We search 10 aluminium vacancies for a defect formation energy of 11.73 eV within 0.30 eV, calculating each candidate separately with PET-OMat-S in UPET. The following table lists the outward shift of the neighbours for each candidate, taken from earlier calculations.

```
candidate     crystal structure                                                      defect  mean outward shift of neighbours (Å)
Al5SbAs3P                   R3m                 Al vacancy (next to 4 As), cell of 39 atoms                                  -0.1
Al2SbP                      R3m         Al vacancy (next to 3 P and 1 Sb), cell of 27 atoms                                  -0.1
TiTaAl2                    C2/m  Al vacancy (next to 4 Al, 5 Ta and 3 Ti), cell of 35 atoms                                   0.0
Al10WMo                    P312                  Al vacancy (site 3 of 5), cell of 35 atoms                                   0.0
ZrHfAl4C5                   R3m                  Al vacancy (site 4 of 4), cell of 32 atoms                                   0.1
Al3Ni2                    P-3m1                 Al vacancy (11-fold site), cell of 29 atoms                                   0.0
Al5Ni2                     C2/m        Al vacancy (next to 8 Al and 5 Ni), cell of 27 atoms                                  -0.1
Ti2TaAl11Ni2               P4mm                  Al vacancy (site 7 of 7), cell of 31 atoms                                  -0.1
AlGaO3                      R3c                                Al vacancy, cell of 39 atoms                                   0.2
Sc5Al3N8                   Cmm2                  Al vacancy (site 1 of 2), cell of 31 atoms                                   0.2
```

This trend holds for aluminium vacancies in earlier results: as the outward shift of the neighbours gets larger, the defect formation energy mostly gets higher. It guides which candidate comes next.

For the Al vacancy in Al5SbAs3P, the first candidate, the calculation yields 3.39 eV. That is too low, so the next candidate has a larger outward shift of the neighbours: the Al vacancy in AlGaO3, at 0.2 Å. It gives 11.71 eV. That matches the target of 11.73 eV within the tolerance, and the search ends after two runs.